The question is at which pressure the volume per atom of Ru (hcp) reaches 13.29 Å³, within 0.03 Å³. I answered it with PBE calculations in CP2K 2026.2. Keep in mind that I can only compute at 0, 4, 8, 12 and 16 GPa.

My first run was at 0 GPa, which gives 13.91 Å³.

The result so far is too high, and pressure lowers the volume per atom. That points to 4 GPa, and the run there gave 13.74 Å³.

The straight line through the last two results hits the target around 14.6 GPa. The closest setting is 16 GPa, and that gives 13.28 Å³.

That meets the target within the tolerance, after three runs.

Here are all the runs I just described, in the order I made them:

```
pressure (GPa)	volume per atom (Å³)
0	13.91
4	13.74
16	13.28
```